At which pressure does the lattice parameter a of Na2ScBiSb (P4/nmm) come to 4.1843 Å, within a tolerance of 0.0030 Å? This is established through calculations with PBEsol using GPAW. Results can be obtained at 0, 0.5, 1, 1.5 and 2 GPa, and at no other settings.

A first calculation is carried out at 2 GPa and returns 4.1699 Å.

The result so far is too low. The relation that pressure usually shortens the lattice parameters determines the side on which the search continues, and the calculation at 1.5 GPa yields 4.1823 Å.

With this result the target of 4.1843 Å is met within the tolerance, and the search is complete.